**Finding the biaxial strain in the (001) plane that gives CaF2 (fluorite) a chosen minimum direct gap**

For CaF2 (fluorite), we look for the biaxial strain in the (001) plane that gives a minimum direct gap of 6.91 eV, to within 0.02 eV. Each run is an LDA calculation in Elk 10.4.9. The atomic positions and cell shapes come from an earlier relaxation with PBEsol. We can carry out runs at -2.4, -1.2, 0, +1.2 and +2.4 % and at no other settings.

At −2.4 %, the starting point, the result is 7.39 eV. An extreme setting was used first, and it produced a value above what we want. The search can only go one way from there. The next run, with 0 %, gives 7.32 eV. The result has moved towards the target without reaching it, so we go further, to +1.2 %, and find 7.12 eV. The last two points, joined by a straight line, reach the target at about +2.5 %. At +2.4 %, the nearest setting, the result is 6.91 eV. This is within the tolerance, and the search ends here after four runs.